# Selecting from crystals of the CsCl type that contain germanium by volume per atom

The task: find, among 10 crystals of the CsCl type that contain germanium, a crystal whose volume per atom equals 25.0 Å³ to within 0.5 Å³. PBE calculations in the unnamed code handle one candidate at a time.

Each candidate comes with a known mean atomic mass, listed below.

| candidate | mean atomic mass (u) |
|---|---|
| GaGe | 71.18 |
| NiGe | 65.66 |
| GeN | 43.32 |
| GeSn | 95.67 |
| WGe | 128.24 |
| FeGe | 64.24 |
| PtGe | 133.86 |
| SiGe | 50.36 |
| TlGe | 138.50 |
| CuGe | 68.09 |

For crystals of the CsCl type that contain germanium, earlier results link a higher mean atomic mass mostly to a larger volume per atom. We pick candidates with this in mind.

First we compute CuGe and find a volume per atom of 15.3 Å³. The value lies below the target, so the next candidate has a higher mean atomic mass: TlGe at 138.50 u, giving 25.2 Å³. With this the target 25.0 Å³ is reached, and this crystal is our answer. The search uses two runs.